### Locating a crystal of a given effective electron mass among crystals of four elements

We ask which of 9 crystals of four elements has an effective electron mass of 0.129 mₑ, within 0.030 mₑ, and calculate the effective electron mass one candidate at a time with HSE06 in VASP. The structures come from a prior relaxation with PBEsol. From earlier calculations, the band gap of each candidate is known:

<table>
<tr><th>candidate</th><th>band gap (eV)</th></tr>
<tr><td>Sr2NiPtO6 (P-3m1)</td><td>2.5</td></tr>
<tr><td>Zn3PbSe2S2 (Cmm2)</td><td>1.5</td></tr>
<tr><td>ZnCu2GeS4 (I-4)</td><td>1.9</td></tr>
<tr><td>Mg2ZnCdTe4 (Cm)</td><td>2.4</td></tr>
<tr><td>Ba3ZrTi2O9 (P-3m1)</td><td>3.7</td></tr>
<tr><td>ZrWMoO8 (Cm)</td><td>4.3</td></tr>
<tr><td>Pb4Te2SeS (Cm)</td><td>1.3</td></tr>
<tr><td>Ca3ZrTi2O9 (P-3m1)</td><td>3.9</td></tr>
<tr><td>In2AgAuS4 (P222_1)</td><td>0.8</td></tr>
</table>

Earlier results for crystals of four elements show that those with a larger band gap mostly have a larger effective electron mass. This guides the choice of candidates.

Mg2ZnCdTe4 comes first and gives 0.164 mₑ. Since the value lies above the target, we choose a smaller band gap and calculate ZnCu2GeS4 (1.9 eV), which gives 0.219 mₑ. The result for ZnCu2GeS4 moves away from the target, against the rule of thumb, so the band gap is not all that counts. The search goes on. Since the value lies above the target, we choose a smaller band gap and calculate Pb4Te2SeS (1.3 eV), which gives 0.398 mₑ. With Pb4Te2SeS, the value moves away from the target despite the rule of thumb. The band gap is thus not the only factor, and we go on. Since the value lies above the target, we choose a smaller band gap and calculate In2AgAuS4 (0.8 eV), which gives 0.108 mₑ. This crystal is the one the search looks for, so it ends here.